Which of 11 crystals of space group P4/mmm has a degree of spin polarisation near the Fermi level within 3.00 % of 53.57 %? Candidates are calculated one by one with r2SCAN+rVV10 in VASP 6.6.1. Before the present calculations, each structure was relaxed with PBE. The mean atomic mass is already known for every candidate and is listed below.

<table>
<tr><th>candidate</th><th>mean atomic mass (u)</th></tr>
<tr><td>SrFeCO2</td><td>37.5</td></tr>
<tr><td>LuTiAl2O6</td><td>37.3</td></tr>
<tr><td>Ru6SiGe</td><td>88.4</td></tr>
<tr><td>MnNi</td><td>56.8</td></tr>
<tr><td>La2TiFeO6</td><td>47.8</td></tr>
<tr><td>YTiAl2O6</td><td>28.7</td></tr>
<tr><td>FeNiO2</td><td>36.6</td></tr>
<tr><td>AlNi6Ru</td><td>60.0</td></tr>
<tr><td>MnAl</td><td>41.0</td></tr>
<tr><td>CoPt</td><td>127.0</td></tr>
<tr><td>CoCu2Ag</td><td>73.5</td></tr>
</table>

The candidates are crystals of space group P4/mmm. For such crystals of space group P4/mmm, earlier results link a higher mean atomic mass with a lower degree of spin polarisation near the Fermi level in most cases. The choice relies on this link.

MnNi is calculated first and gives 33.41 %. The value falls short of the target, so the search moves to a lower mean atomic mass. LuTiAl2O6, at 37.3 u, gives 100.00 %. Joining the two most recent results by a straight line indicates a mean atomic mass of about 50.9 u. Among those left, La2TiFeO6 (47.8 u) lies nearest and gives 66.26 %. The search ends without a match. Judging from the results so far and the rule guiding the search, the wanted crystal should have a mean atomic mass between 47.8 u and 56.8 u, but none of the remaining candidates falls in that range. The closest result was that of La2TiFeO6, at 66.26 %.